Here I looked for the pressure that gives ScGaS3 (P3m1) a minimum direct gap of 1.15 eV, allowing a deviation of 0.01 eV. All runs used LDA in FLEUR. The structures were not relaxed with the same method. That step had been done with PBE+D3(BJ) beforehand. One thing to be aware of is that the setting cannot be varied freely. Runs are possible at 0, 0.5, 1 and 1.5 GPa and at no other values.

At 0 GPa, the starting point, the result is 1.09 eV. Starting at an extreme setting has a useful consequence here: the value was too low, so every remaining candidate lies on the same side. The next run used 0.5 GPa and returned 1.12 eV.

Drawing a straight line through the last two results puts the target at roughly 1.00 GPa. The closest setting I could use is 1 GPa, and it gives 1.15 eV. This is close enough to the target of 1.15 eV, and the search ends after three runs.

If it helps, this table lists each run from the first to the last.

| pressure (GPa) | minimum direct gap (eV) |
|---|---|
| 0 | 1.09 |
| 0.5 | 1.12 |
| 1 | 1.15 |